Calculations with AM05 in SIESTA 5.4.2 were run one candidate at a time to find which of 11 crystals of three elements had a band gap of 1.575 eV, within 0.100 eV. Before these calculations, the structures were relaxed with PBEsol. For all candidates, the mean atomic mass was available in advance, as listed in the following table.

| candidate | structure | mean atomic mass (u) |
|---|---|---|
| CaAlCd | P-62m | 59.82 |
| La2SeO6 | C2/c | 50.31 |
| Sc3PbC | Pm-3m | 70.82 |
| TaAlO4 | Pbcn | 45.32 |
| TlPt5Si | P4/mmm | 172.55 |
| LaScO3 | P-3m1 | 46.37 |
| MgZn2O3 | P6_3mc | 33.84 |
| YAlO3 | Pnma | 32.78 |
| AlGaO3 | R-3c | 28.94 |
| SrLaCd4 | F-43m | 112.69 |
| BaCu3O4 | Cmmm | 49.00 |

Earlier results for crystals of three elements showed that those with a higher mean atomic mass mostly had a smaller band gap, and this guided the choice of candidates. Sc3PbC was taken first, and its band gap came out at 0.000 eV. Since the value was too low, the next candidate had a lower mean atomic mass. This was MgZn2O3, with a mean atomic mass of 33.84 u, and it gave 1.545 eV. With this result close enough to 1.575 eV, the search among the crystals was complete.